## Determination of the strain along [001] under uniaxial stress that yields a target band gap in Ba2TaBiO6 (C2/m)

This study seeks the strain along [001] under uniaxial stress that brings the band gap of Ba2TaBiO6 (C2/m) to 4.311 eV, within 0.005 eV, by means of GLLB-SC calculations with GPAW 26.7.0. Prior to these calculations, all structures had been relaxed using HSE06. Runs could be performed exclusively at -0.75, 0, +0.75 and +1.5 %, and no intermediate settings were considered.

The first run, at +1.5 %, gives 4.219 eV.

A result that is too low at the outermost setting leaves only one direction open. The subsequent run therefore used +0.75 %, for which the value was 4.263 eV.

The straight line through the preceding two runs meets the target at roughly -0.07 %. At the nearest available setting, 0 %, the result is 4.308 eV.

This falls within the tolerance, and the search is accordingly concluded.